## Adjusting biaxial strain in the (001) plane to reach a target volume per atom in In6SbAs4P (Pm)

Calculations at the r2SCAN level in VASP 6.6.1 are used here to find at which biaxial strain in the (001) plane the volume per atom of In6SbAs4P (Pm) equals 28.924 Å³, within 0.080 Å³. We can run the calculations at -2, -1, 0, +1 and +2 %, and at no other settings.

The first run, at +2 %, gives 29.928 Å³. The value so far is too high. Because stretching a crystal usually gives it more volume, the next run uses 0 %, which gives 29.100 Å³. That step went the right way but not far enough, so the next run is at −2 %. It gives 28.283 Å³. The target lies between the results at −2 % and 0 %, so the next run is at −1 %, in between. It gives 28.690 Å³. At this point the search stops with no setting inside the tolerance. For the neighbours −1 % and 0 % the results enclose 28.924 Å³, and the nearer one is 0 %, with 29.100 Å³. Drawing a straight line between the two results gives about −0.4 % for the target.